# Search for the strain along [100] under uniaxial stress at which AgW2 (Fmmm) reaches a set transverse strain

At which strain along [100] under uniaxial stress does the transverse strain of AgW2 (Fmmm) come to -0.62 %, within 0.07 %? I settle this with PBE calculations in Quantum ESPRESSO 7.5. The set of settings I can compute is fixed to -1.5, -0.75, +0.75 and +1.5 %, and no other setting can be checked.

Run 1 is at -1.5 %. It gives 0.68 %. So far the value is too high. It is known that a crystal that is stretched in one direction usually shrinks across it. I therefore choose +0.75 % as the next setting and obtain -0.33 %. From a straight line through the last two results, I expect the target near +1.40 %. At +1.5 %, the nearest setting I can use, the result is -0.66 %. The target of -0.62 % is reached at +1.5 %, with -0.66 %. This concludes the search after three runs.